The aim is to find, among 15 crystals of two elements, one whose volume per atom is 24.18 Å³ to within 1.00 Å³. Each candidate is calculated in turn with revPBE, using VASP. We already have the mean atomic mass for all candidates, as listed below.

| candidate | structure | mean atomic mass (u) |
|---|---|---|
| PbS | rock salt | 119.6 |
| ScAl | CsCl type | 36.0 |
| WC | Cmmm | 97.9 |
| BAs | P4/mmm | 42.9 |
| SiO2 | P6_422 | 20.0 |
| Cu3Au | Cu3Au type | 96.9 |
| CaO | rock salt | 28.0 |
| TaF3 | ReO3 type | 59.5 |
| PbTe | rock salt | 167.4 |
| BiS | CsCl type | 120.5 |
| TaV | Cmmm | 115.9 |
| CO2 | I-42d | 14.7 |
| CdTe | zinc blende | 120.0 |
| CdSe | rock salt | 95.7 |
| WSi2 | P6_222 | 80.0 |

Earlier results for crystals of two elements show that those with a higher mean atomic mass mostly have a larger volume per atom, which helps choose where to look next.

First up is PbTe, with a volume per atom of 36.38 Å³.

The value lies above the target, and WC, whose mean atomic mass of 97.9 u is lower, is tried next. The result is 11.96 Å³.

Following a straight line through the two latest results, we aim for a mean atomic mass of about 132.7 u. That points to BiS (120.5 u), which gives 23.68 Å³.

So this is the one, and no further candidates need checking.